Calculations with SevenNet-0 in SevenNet 0.13.0 are used to find the biaxial strain in the (100) plane at which the in-plane stress of ZrNiSi2 (Pmn2_1) equals -1.2 GPa to within 0.2 GPa. Only the settings -1.5, -0.75, +0.75 and +1.5 % were available for the runs.

First, +0.75 % is tried, giving 0.9 GPa. It is known that more stretching needs more tensile stress. With the present value too high, the next run therefore uses -1.5 %, which yields -2.8 GPa. Linear estimation from the last two runs gives about -0.53 %. Of the available settings, -0.75 % lies nearest, and it yields -1.3 GPa. With this value inside the tolerance, the search is complete after three runs.